Strain along [0001] under uniaxial stress and the band gap of ScInCu2O4 (P-31m)

Calculations with PBE in VASP are used to find the strain along [0001] under uniaxial stress at which ScInCu2O4 (P-31m) attains a band gap of 1.18 eV, to within 0.01 eV. Runs can be carried out at -1.5, 0, +1.5 and +3 %, and at no other setting.

Starting at −1.5 %, the calculation returns 1.26 eV.
The value from the first run, made at the end of the available range, is too high. The search accordingly moves to the settings that remain on one side, beginning with +1.5 %, which gives 1.11 eV.
A straight line through the last two runs reaches the target at about +0.1 %. The nearest available setting is 0 %, which gives 1.18 eV.
After three runs, the search ends at 0 %, where the value of 1.18 eV meets the target.